The question here is which biaxial strain in the (0001) plane gives InAs (wurtzite) a density of 5.914 g/cm³, within 0.020 g/cm³. We calculate the density with LDA, using SIESTA 5.4.2. For this question, the available settings are -3, -1.5, 0 and +1.5 %, and we cannot compute any values in between.

The first run, at 0 %, gives 5.671 g/cm³. The current value is too low, and stretching a crystal usually lowers its density. The next setting is therefore -3 %. It returns 5.920 g/cm³.

This lies within the tolerance of the target, so the search ends after two runs. If we interpolate between the runs, we find that exactly 5.914 g/cm³ lies at about -2.93 %.